# Adjustment of biaxial strain in the (001) plane to obtain a prescribed band gap for MgGeO3 (Pnma)

This section describes a search for the biaxial strain in the (001) plane that brings the band gap of MgGeO3 (Pnma) to 2.974 eV, with a tolerance of 0.009 eV. All runs use PBEsol in VASP 6.6.1. The available settings are limited to -0.5, 0, +0.5 and +1 %, and no runs are possible at other values.

At +0.5 %, a value of 3.043 eV is obtained in the first run.

Because a single run gives no indication of how the setting should be changed to lower the value, a second run is performed at −0.5 %. The result is 3.166 eV.

A straight line through the last two runs reaches the target at about +1.06 %. The nearest available setting, +1 %, is used next and gives 2.978 eV.

The search therefore ends, the target of 2.974 eV having been reached within the tolerance after three runs.